## Adjusting the share of S replaced by Se to set the lattice parameter a of VReS4 (single layer)

The aim was to find the share of S replaced by Se that brings the lattice parameter a of VReS4 (single layer) to 3.300 Å, within a tolerance of 0.008 Å, on the basis of PET-OMat-S calculations carried out in UPET. Runs can be carried out only at 0, 25, 50, 75 and 100 %, with no intermediate settings.

The first run, at 75 %, gives 3.263 Å.

This falls below the target, so a second run at 50 % was needed to see which way to proceed, and it gives 3.217 Å.

According to a linear estimate from the last two runs, the target is reached at about 95 %. At 100 %, the closest available setting, we find 3.305 Å.

The result lies close enough to 3.300 Å to fall within the tolerance, and no further runs are needed.